Screening crystals that contain nitrogen for a given band gap

The task is to pick out, from 9 crystals that contain nitrogen, a crystal whose band gap is 3.52 eV within 0.09 eV. Candidates are run one after another with G0W0@PBE in VASP. Structures were relaxed beforehand with r2SCAN+rVV10. The table gives the mean atomic mass of every candidate, already known before the search.

| candidate | structure | mean atomic mass (u) |
|---|---|---|
| GaBN2 | P-62m | 27.1 |
| BN | P6_3/mmc | 12.4 |
| InBN2 | P-62m | 38.4 |
| GaBN2 | P-6m2 | 27.1 |
| GaBN2 | Pmm2 | 27.1 |
| GaN | P6_3/mmc | 41.9 |
| GaBN2 | P3m1 | 27.1 |
| AlN | P6_3/mmc | 20.5 |
| AlB2N3 | Fmm2 | 15.1 |

For crystals that contain nitrogen, a higher mean atomic mass has mostly gone with a smaller band gap in earlier results. This guides the choice here.

The first crystal calculated is BN, giving 5.09 eV. Too high, so next a crystal with a higher mean atomic mass: GaBN2 (P-62m) (mean atomic mass 27.1 u), which gives 3.56 eV. This crystal meets the target of 3.52 eV. Search ended after two runs.